You wanted to know at which share of Ag replaced by Na AgCl (rock salt) has a bulk modulus of 27.46 GPa, to within 2.00 GPa. I ran PBEsol in VASP 6.6.1 at several settings to find out. The setup allows runs at 0, 25, 50 and 100 %, but not at any other setting.

The run at 50 % came first, with 41.41 GPa. Since the value was too high and a single run gives no direction, I tried 25 % next and got 49.09 GPa. Going by a straight line through the last two points, about 95 % should hit the target. The nearest setting, 100 %, gave 26.56 GPa. With that, the target of 27.46 GPa is met within the tolerance, and the search is done.

Below is a table of all the runs described above, in the order I made them.

| share replaced (%) | bulk modulus (GPa) |
|---|---|
| 50 | 41.41 |
| 25 | 49.09 |
| 100 | 26.56 |